At which biaxial strain in the (110) plane does the strain normal to the plane of Ba2Zr6BCl17 (I4/m) reach 1.27 %, within 0.10 %? Calculations with PBEsol in GPAW 26.7.0 answer this. Calculations can only be carried out at the following settings: -2.4, -1.2, +1.2 and +2.4 %.

At -1.2 %, the first calculation gives 0.62 %. It is known that a crystal that is stretched in a plane usually gets thinner across it. Since the value so far is too low, this points the search toward -2.4 %, and that setting gives 1.22 %. Since this value lies within the tolerance, no further run is needed.